To identify a crystal with a maximum gap near the Fermi level of 0.801 eV (tolerance 0.090 eV) among 8 nitrogen-doped crystals, PBE calculations were run in the unnamed plane-wave code for one candidate at a time.

Previously calculated values of the change in volume per atom for the candidates are summarised below.

```
candidate  crystal structure                     defect  change in volume (%)
Mg3AlGaO6                R3m  N-doped, cell of 44 atoms                   0.4
LuScAl2O6              P-3m1  N-doped, cell of 30 atoms                   0.7
Sc2GaInO6                 Cm  N-doped, cell of 30 atoms                   0.8
Ba2TiSnO6               Pmm2  N-doped, cell of 40 atoms                   0.1
SrAg4PbO4                 C2  N-doped, cell of 30 atoms                   0.5
Ba2ZrSnO6              Fm-3m  N-doped, cell of 40 atoms                   0.6
Ag2S                    Cmcm  N-doped, cell of 24 atoms                  -3.6
HfO2                P4_2/mnm  N-doped, cell of 24 atoms                   0.8
```

For nitrogen-doped crystals, previous results indicated that a larger change in volume per atom was mostly accompanied by a larger maximum gap near the Fermi level. This trend was used to choose the next candidate. A first calculation for N-doped Ba2ZrSnO6 yielded a maximum gap near the Fermi level of 2.988 eV. The next candidate, N-doped Ag2S, was chosen for its smaller change in volume per atom of -3.6 %, because the previous value was too high. It gave 0.862 eV. This crystal met the requirement, and the search ended after two runs.